A target mean nearest-neighbour distance among crystals that contain silicon

Among 9 crystals that contain silicon, one with a mean nearest-neighbour distance of 1.5803 Å, within 0.0200 Å, is sought. Candidates are calculated one at a time with GFN1-xTB in tblite 0.8.0.

Known for all candidates is the mean atomic mass, listed here:

| candidate | structure | mean atomic mass (u) |
|---|---|---|
| Si2SnN4 | Imma | 33 |
| Si13Ge3 | Cm | 36 |
| SiGe | Pnma | 50 |
| SiSn5 | P3m1 | 104 |
| Si6Ge4SnC | Cm | 49 |
| Si6GeSn2C7 | P3m1 | 35 |
| Si5GeC2 | Cm | 30 |
| Si3PbC4 | P-43m | 42 |
| SiC7 | P3m1 | 14 |

Earlier results for crystals that contain silicon link mean atomic mass and mean nearest-neighbour distance: where the mean atomic mass is higher, the mean nearest-neighbour distance is mostly larger. This rule guides the search.

1. The first calculation, for Si6GeSn2C7, gives 1.9804 Å.
2. The result is too high. Next is SiC7, whose mean atomic mass is lower at 14 u, and it gives 1.5788 Å.

It is therefore the crystal that was sought, and no further candidates need checking.